The strain along the line at right angles to a shortest lattice vector under uniaxial stress at which the maximum zone-centre phonon frequency without LO shift of TaMoSe4 (single layer) reaches 319.60 cm⁻¹, within 0.50 cm⁻¹, is sought by calculations with PET-MAD-S 1.6 in UPET 0.3.1. Only the settings -3, -1.5, 0, +1.5 and +3 % are available for runs.

The first run, at 0 %, gives 316.98 cm⁻¹. This is too low, and one run does not show which way to go, so a second run is made at +1.5 %. It gives 314.46 cm⁻¹. By linear estimate, the target should be reached at about -1.6 %. The next run is therefore made at -1.5 %, which gives 319.29 cm⁻¹. The tolerance is met, and the search is concluded after three runs.